The question was at which pressure the band gap of LiNbO3 (R3c) would be 3.96 eV, with a tolerance of 0.01 eV. It was answered by runs with LAK in VASP 6.6.1. At no setting other than 0, 4, 8 and 16 GPa was a run possible.

The first run, at 0 GPa, gave 3.92 eV.

The first run, at an extreme setting, had fallen short of the target. With only one direction open, 8 GPa came next. Its result was 3.96 eV. This met the tolerance, and the search stopped after two runs.